Finding the biaxial strain in the (010) plane that gives YSc3AlN5 (Cm) the wanted band gap

Here we search for the biaxial strain in the (010) plane at which the band gap of YSc3AlN5 (Cm) equals 0.15 eV to within 0.01 eV, using LDA in CP2K. Before these calculations, all structures were relaxed with PBEsol. The settings we can compute are limited to -1, -0.5, 0, +0.5 and +1 %.

The first run, at 0 %, gives 0.22 eV. The value is too high. With a single run we cannot yet tell the direction, so the next run is at -0.5 %, which gives 0.19 eV. Following a straight line through the last two runs, the target falls at about -1.17 %. So the next run is at -1 %, the nearest available setting, giving 0.15 eV. That is inside the tolerance for a target of 0.15 eV, so we stop after three runs.

The table below lists every run from this section in the order it was carried out.

| strain (%) | band gap (eV) |
|---|---|
| 0 | 0.22 |
| -0.5 | 0.19 |
| -1 | 0.15 |